Target: an electron affinity of 3.805 eV for Zn2CdSe2S (P3m1), within 0.030 eV, set by thickness of a film with (11-20) faces. Runs use PBEsol+D3 in SIESTA. All calculations use structures relaxed earlier with PBEsol. Settings other than 4, 6, 8.1 and 10.1 Å are not available.

First run: 6 Å, with 3.544 eV. The value is too low. With only one run, the direction is unknown, so 8.1 Å is tried next and gives 3.716 eV. Not far enough yet. Continuing to 10.1 Å gives 3.796 eV. The target 3.805 eV is met within the tolerance, which ends the search after three runs.